The in-plane stress of GaSb (zinc blende) is to be brought to -1.59 GPa, with a tolerance of 0.20 GPa, by varying the biaxial strain in the (001) plane. All values are obtained from optB86b-vdW calculations in VASP 6.6.1. Calculations can be carried out at the following settings only: -2, -1, +1 and +2 %.

A starting value of 1.44 GPa is obtained at +2 %. The next setting is fixed by the observation that more stretching needs more tensile stress. As the present value is too high, the run is made at +1 %. It gives 0.73 GPa. A straight-line estimate from the last two runs gives approximately -2.3 %. The nearest possible setting, -2 %, is taken, and a value of -1.70 GPa results. This value is accepted, as it lies within the tolerance of the target.